### Control of the biaxial strain in the (001) plane to set the density of SiO2 (P1)

For SiO2 (P1), the biaxial strain in the (001) plane required for a density of 1.976 g/cm³ within 0.004 g/cm³ is located by successive PET-MAD-S 1.6 runs in UPET. Calculations are available only at the following settings: -2, -1, 0, +1 and +2 %.

Starting at 0 %, the calculation returns 1.952 g/cm³.

It is known that stretching a crystal usually lowers its density. As the value so far is too low, the search moves to -2 %, which gives 2.001 g/cm³.

The linear estimate is -1.0 %. The nearest setting, -1 %, is calculated next and gives 1.974 g/cm³.

With this result inside the tolerance, the search concludes after three runs.